## Which biaxial strain in the (0001) plane gives Si5Ge4Sn3 (P3m1) the density I want

Goal: a density of 4.387 g/cm³ for Si5Ge4Sn3 (P3m1), within 0.004 g/cm³, by adjusting the biaxial strain in the (0001) plane. Calculations: GFN1-xTB, tblite 0.8.0. The only settings available for runs are -1.5, -1, -0.5 and 0 %.

I began with 0 % and got 4.301 g/cm³. The result so far is too low. Since stretching a crystal usually lowers its density, I moved to −0.5 %, which gives 4.330 g/cm³. A straight line through the last two runs reaches the target at about −1.48 %. The nearest setting available is −1.5 %, which gives 4.385 g/cm³. This meets the target of 4.387 g/cm³ within the tolerance, and I stopped after three runs.